**Identifying, among films with (100) faces that contain oxygen, a crystal with a specified work function**

The aim here is to identify, among 14 films with (100) faces that contain oxygen, a crystal whose work function equals 6.3 eV within 0.1 eV. Candidates are calculated one after another with r2SCAN in VASP 6.6.1.

The candidates, together with their mean nearest-neighbour distances from earlier calculations, are listed below.

```
candidate,crystal structure,film,mean nearest-neighbour distance (Å)
CrO2(100),P4_2/mnm,4.4 Å,1.801
TiRuO4(100),P-42_1m,4.6 Å,1.834
Ca4Bi2O(100),I4/mmm,11.8 Å,2.698
TiNbO4(100),Cmmm,9.9 Å,1.921
RuWO4(100),Cmmm,6.8 Å,1.896
Ag2PdO2(100),Immm,9.2 Å,2.128
IrRuO4(100),P-42_1m,6.7 Å,1.927
CuBiSeO(100),P4/nmm,5.8 Å,2.297
LaInO(100),P4/nmm,10.1 Å,2.516
KLaNb2O6(100),I-42m,8.5 Å,2.079
NbO2(100),C2/m,6.1 Å,1.908
VO2(100),P4_2/mnm,6.8 Å,1.832
RuO2(100),rutile,11.2 Å,1.921
HfNbO4(100),P-42_1m,4.8 Å,1.906
```

For films with (100) faces that contain oxygen, earlier results suggest that a larger mean nearest-neighbour distance usually accompanies a smaller work function, and the candidates are chosen with this in mind.

The first calculation, for IrRuO4(100), gives a work function of 5.9 eV. Since the value falls short of the target, the next candidate should have a smaller mean nearest-neighbour distance. The choice falls on TiRuO4(100) (1.834 Å), which gives 6.3 eV. Accordingly, this is the crystal that was looked for, and no further candidates need be examined.